Finding the pressure at which NaCl (rock salt) reaches a target minimum direct gap

Question: at which pressure does the minimum direct gap of NaCl (rock salt) reach 6.74 eV, within 0.03 eV? Calculations with HSE06@PBE in GPAW answer it. The crystal structures come from an earlier relaxation with r2SCAN. Runs are possible only at 0, 1, 2, 3 and 4 GPa.

A run at 0 GPa opens the search with 6.51 eV. The first run sits at an end of the available range, and its value is too low. This leaves settings on one side only. The next run uses 1 GPa and gives 6.66 eV.

The linear estimate from the last two runs is about 1.5 GPa. We run at 2 GPa, the closest available setting, and get 6.79 eV. No setting reaches 6.74 eV within the tolerance. 1 GPa and 2 GPa are neighbours, and their results bracket the target, but neither lies within the tolerance. The closest is 2 GPa, with 6.79 eV. A straight line between the two results reaches 6.74 eV at about 1.6 GPa.